### Ni8BiSbAs6 (Fmm2): finding the strain along [001] under uniaxial stress that gives the wanted mean nearest-neighbour distance

Goal: a mean nearest-neighbour distance of 2.4507 Å for Ni8BiSbAs6 (Fmm2), within 0.0007 Å, by adjusting the strain along [001] under uniaxial stress. Calculations: SevenNet-l3i5, SevenNet. Runs are possible at -3, -1.5, 0, +1.5 and +3 % and at no other settings.

I started at +3 %, which gives 2.4555 Å. The result so far is too high. Since stretching a crystal usually moves its atoms apart, I moved to +1.5 %, which gives 2.4538 Å. From a linear estimate over the last two runs, the target should be near -1.2 %. The nearest setting I can use is -1.5 %: 2.4468 Å. By a straight line through the two latest results the target lies at about +0.2 %. At 0 %, the closest available, I get 2.4502 Å. That is within the tolerance, so the search ends here.

For reference, I have collected all of these runs below in the order I ran them.

```json
[
  {"strain (%)": 3, "mean nearest-neighbour distance (Å)": 2.4555},
  {"strain (%)": 1.5, "mean nearest-neighbour distance (Å)": 2.4538},
  {"strain (%)": -1.5, "mean nearest-neighbour distance (Å)": 2.4468},
  {"strain (%)": 0, "mean nearest-neighbour distance (Å)": 2.4502}
]
```